Finding the biaxial strain in the (110) plane that gives Ge3N4 (I-43d) a set density

We want the biaxial strain in the (110) plane at which the density of Ge3N4 (I-43d) reaches 5.791 g/cm³, within 0.009 g/cm³. PBE calculations in VASP answer this. We can run the calculation only at -2.25, -1.5, -0.75 and 0 %.

We begin with 0 %. This gives 5.602 g/cm³. Our current result is too low. Because stretching a crystal usually lowers its density, we choose -1.5 % next. That run gives 5.726 g/cm³. Fit a straight line to the last two points. It predicts the target at about -2.29 %. At -2.25 %, the nearest setting, we obtain 5.791 g/cm³. This is close enough. We end the search here.

The table lists every run above in the order it was made.

| strain (%) | density (g/cm³) |
|---|---|
| 0 | 5.602 |
| -1.5 | 5.726 |
| -2.25 | 5.791 |